# Search over pressure for a given volume per atom of CdTe (zinc blende)

The runs below seek the pressure at which CdTe (zinc blende) has a volume per atom of 34.06 Å³, within 0.20 Å³. All of them were carried out with PBE in GPAW 26.7.0. Runs can be carried out at 0, 1, 2 and 4 GPa and at no other settings.

The initial run is made at 0 GPa and gives 35.91 Å³. The result up to here was too high. Given that pressure lowers the volume per atom, the appropriate next setting was 1 GPa, and it gave 34.98 Å³. A linear estimate from the last two runs places the target near 2.0 GPa, so the next run is made at the nearest available setting, 2 GPa. It yields 34.16 Å³. That result lies close enough to the target of 34.06 Å³, and no further runs were needed.